Problem: which of 11 crystals that contain tin has a transverse speed of sound of 3.55 km/s, within 0.09 km/s? The transverse speed of sound is calculated with SevenNet-l3i5 in SevenNet, one candidate at a time. For each candidate, the mean atomic mass is already available:

```
candidate	mean atomic mass (u)
SnSiO3 (Cm)	39.0
Ni2AuSn (Ama2)	108.3
Ni3Ag2AuSn2 (Pmm2)	103.3
Fe2SnPb3 (Fmm2)	142.0
Mn2FeSn (Ama2)	71.1
CuAu2Sn3 (R-3c)	135.6
Si3GeSn2N8 (Pm)	36.2
SiGeSn2O8 (Pm)	38.8
Ba3HfSn2O9 (Cmmm)	64.8
Na6ZnAlSn (Cm)	38.8
HfSnS4 (Pc)	70.9
```

Earlier results for crystals that contain tin show that those with a higher mean atomic mass mostly have a lower transverse speed of sound. This guides the choice of the next candidate.

1. The search begins with CuAu2Sn3, which gives 1.28 km/s.
2. The last result is too low, so the next candidate has a lower mean atomic mass: Ba3HfSn2O9, with 64.8 u. It gives 3.56 km/s.

With 3.56 km/s, Ba3HfSn2O9 fulfils the condition after two runs.